Calculations with PET-MAD-S 1.6 in UPET locate the strain along [100] under uniaxial stress at which the transverse strain of B8PN7 (Cm) comes to -0.08 %, accepting a deviation of 0.02 %. We compute this quantity only at -1.6, -0.8, +0.8 and +1.6 %.

A first calculation at -1.6 % gives 0.18 %. The value so far is too high. Since a crystal that is stretched in one direction usually shrinks across it, the next run uses -0.8 %, which gives 0.09 %. Drawing a straight line through the two latest results places the target at about +0.71 %. At the nearest setting, +0.8 %, we find -0.08 %. The result meets the tolerance, and no further runs are needed.